Exercise: setting the minimum direct gap of Be4CdTe5 (I-4m2) by changing the strain along [001] under uniaxial stress

Here the task is to tune the strain along [001] under uniaxial stress until the minimum direct gap of Be4CdTe5 (I-4m2) is 2.052 eV, within 0.007 eV. The runs are done with r2SCAN+rVV10 in VASP. For the geometry, we used structures that had already been relaxed with HSE06. The available runs cover -1.6, -0.8, 0, +0.8 and +1.6 %, and no other settings.

Starting at 0 %, we obtain 2.074 eV. Too high so far. Since one run says nothing about the direction, we add a run at +0.8 %. It gives 2.108 eV. Drawing a straight line through the last two results, we expect the target at about -0.52 %. We run at the closest available setting, -0.8 %, and get 2.039 eV. The search ends without a match. The target of 2.052 eV lies between the results for -0.8 % and 0 %, which are neighbours among the available settings, and both miss the tolerance. Of the two, -0.8 % comes closest with 2.039 eV. Drawing a straight line between them puts the target at about -0.50 %.

To keep track, every run mentioned above is listed here in the order in which it was made.

| strain (%) | minimum direct gap (eV) |
|---|---|
| 0 | 2.074 |
| 0.8 | 2.108 |
| -0.8 | 2.039 |